Which of 11 films that contain tellurium has an ionisation energy of 5.533 eV, within 0.050 eV? Ionisation energy is calculated one candidate at a time with AM05 in SIESTA. The input structures are PBEsol relaxed structures. The band gap of each candidate is known from earlier calculations.

```
candidate,crystal structure,film,band gap (eV)
YInTeSe(11-20),R3m,8.4 Å,0.86
ScZn2Te3H(11-20),P-6m2,5.8 Å,0.67
Pb3Te2Se(110),I4/mmm,9.5 Å,0.72
Cd3Te2Se(100),I-4m2,9.0 Å,1.53
SnPb2TeSe2(010),Imm2,9.3 Å,0.50
GeSn4Te4Se(11-20),R3m,4.3 Å,0.77
CdHg2Te3(010),Imm2,13.8 Å,0.85
GaCuTeS(11-20),R3m,4.0 Å,1.81
Ge3TeSeS(11-20),P3m1,7.9 Å,0.84
Cd2Hg2Te3Se(11-20),P3m1,6.8 Å,1.65
Zn5Te2Se2S(11-20),R3m,4.1 Å,3.06
```

For films that contain tellurium, earlier results link a larger band gap mostly to a higher ionisation energy, which guides the next choice.

The first candidate, CdHg2Te3(010), gives 4.928 eV. That is too low, so the next candidate has a larger band gap: Cd2Hg2Te3Se(11-20), with 1.65 eV. It gives 5.368 eV. The last two results, joined by a straight line, reach the target at a band gap of approximately 1.95 eV. The next candidate is therefore GaCuTeS(11-20) (1.81 eV), giving 5.243 eV. Against the rule of thumb, GaCuTeS(11-20) lies further from the target. Band gap is not the whole story. Continuing. To bring the result up, Zn5Te2Se2S(11-20) is calculated next, with a larger band gap of 3.06 eV. It gives 5.555 eV. This crystal lies within tolerance of the target, and the search is complete.